The question here is at which biaxial strain in the (001) plane the band gap of WMoSe2S2 (Pm) reaches 0.68 eV, within 0.02 eV. We answer it with PBE+D3(BJ) calculations in VASP. The settings we can run are -1, 0, +1 and +2 %, and those are the only ones available to us.

First we try 0 %. The result is 0.73 eV. The value is above the target, and one point doesn't show us the direction. A second run at +1 % gives 0.71 eV.

The linear estimate from the last two runs is about +2.5 %. We take +2 %, the nearest setting we have, which gives 0.63 eV. The settings +1 % and +2 % are next to each other, and the target of 0.68 eV falls between their results. Neither is close enough. The better of the two is +1 %, giving 0.71 eV. If we join the two results with a straight line, it reaches the target at about +1.4 %.